## The biaxial strain in the (001) plane required for a target mean nearest-neighbour distance of Cu2ZnSnSe4 (I-42m)

For Cu2ZnSnSe4 (I-42m), the biaxial strain in the (001) plane is sought at which the mean nearest-neighbour distance comes to 2.437 Å within 0.001 Å. The runs use PET-MAD-S 1.6 in UPET. Calculations are available only at the following settings: -1.6, -0.8, 0, +0.8 and +1.6 %.

Starting at 0 %, the value comes out as 2.441 Å. Because stretching a crystal usually moves its atoms apart and the value so far is too high, -0.8 % is the setting to try next. It gives 2.437 Å. The value falls inside the tolerance around the target, 2.437 Å, and the search ends.